Protocol: the biaxial strain in the (110) plane needed for a target in-plane stress of IrMo3 (Pm-3n)

At which biaxial strain in the (110) plane does the in-plane stress of IrMo3 (Pm-3n) come to 2.276 GPa, within 0.500 GPa? I settle this with PET-OMat-S calculations in UPET. The set of settings I can compute is fixed to -1.5, -0.75, +0.75 and +1.5 %, and no other setting can be checked.

I begin with a run at +1.5 % and obtain 4.817 GPa. So far the value is too high. It is known that more stretching needs more tensile stress. I therefore choose -0.75 % as the next setting and obtain -2.548 GPa.

The linear estimate from the last two runs is about +0.72 %. The closest setting is +0.75 %. It gives 2.490 GPa. That meets the target of 2.276 GPa within the tolerance, and the search ends after three runs.